## TaMo3Se8 (P-6m2): solving for the biaxial strain in the (0001) plane that yields a given density

This search looks for the biaxial strain in the (0001) plane that brings the density of TaMo3Se8 (P-6m2) to 7.47 g/cm³ within 0.02 g/cm³, using VASP with rev-vdW-DF2. Calculations are possible at -1.6, -0.8, 0, +0.8 and +1.6 %, and at no other settings.

At 0 %, the first calculation comes out at 7.29 g/cm³.

Running -1.6 % next gives 7.47 g/cm³. This setting was chosen because the value was too low and stretching a crystal usually lowers its density. That is close enough to 7.47 g/cm³, and the search ends after two runs.